## Tuning the basal-plane product of resistivity and mean free path of MoSi2 (I4/mmm) through the biaxial strain in the (001) plane

At which biaxial strain in the (001) plane does the basal-plane product of resistivity and mean free path of MoSi2 (I4/mmm) reach 54.69 ×10⁻¹⁶ Ω m², within 0.80 ×10⁻¹⁶ Ω m²? Calculations with PBEsol in the unnamed plane-wave code should answer this. Keep in mind that runs are restricted to -2.4, -1.2, 0, +1.2 and +2.4 %.

The search begins at 0 %, with a result of 59.19 ×10⁻¹⁶ Ω m².

That is too high. One run alone does not tell which way to go, so the next is at -1.2 %. It gives 54.19 ×10⁻¹⁶ Ω m².

Good enough. The search is finished.